We sought which of 10 crystals that contain nitrogen has an effective electron mass of 0.42 mₑ, within 0.01 mₑ, calculating the effective electron mass one candidate at a time with optB88-vdW in SIESTA 5.4.2. All calculations were carried out on structures that had been relaxed beforehand using PBE. Earlier calculations provide the minimum direct gap for every candidate, as summarized below.

```
candidate  structure  minimum direct gap (eV)
ZrSiN2O           Cc                    3.236
Sc4InN5         C2/m                    1.390
Al5In2BN8       P3m1                    1.073
Al3P3N8         R-3m                    0.590
Nb3Al3N8        R-3m                    1.034
Y4AlN5          R-3m                    1.029
Al5GaN6         P31m                    3.820
Ga4InN5          R3m                    0.628
AlGa2BN4          Pm                    2.936
Y2ScInN4          Cm                    1.379
```

Since earlier results for crystals that contain nitrogen show that a larger minimum direct gap mostly goes with a larger effective electron mass, the candidates are chosen with this in mind.

The search starts with ZrSiN2O, which yields an effective electron mass of 2.27 mₑ. As the result is too high, Al3P3N8 was taken next because of its smaller minimum direct gap, 0.590 eV, and it gives 0.29 mₑ. On a linear estimate from the two most recent results, the target corresponds to a minimum direct gap near 0.764 eV. The closest remaining candidate is Ga4InN5, at 0.628 eV. Its result is 0.10 mₑ. Contrary to the rule of thumb, the result for Ga4InN5 moved away from the target, which shows that the minimum direct gap alone does not determine the outcome. As the result is too low, Y2ScInN4 was taken next because of its larger minimum direct gap, 1.379 eV, and it gives 0.39 mₑ. On a linear estimate, the target should be met at a minimum direct gap near 1.457 eV. Sc4InN5, with a minimum direct gap of 1.390 eV, is the nearest of the remaining crystals and gives 0.42 mₑ. As this value agrees with 0.42 mₑ within the tolerance, this is the crystal sought, and the search ends here.